Here we search for one setting. What biaxial strain in the (001) plane brings the minimum direct gap of KNbO3 (cubic perovskite) to 2.138 eV? We accept any result within 0.005 eV. The runs use VASP with AM05. Keep in mind that we cannot pick any setting we like. Runs exist for 0, +0.75, +1.5 and +2.25 % and nothing else.

We start at 0 %. The result is 2.168 eV. The first run sat at the edge of the available settings. Its result was too high, so every remaining candidate lies on one side. We try +0.75 % and get 2.139 eV. The result lies within the tolerance. The search is over after two runs.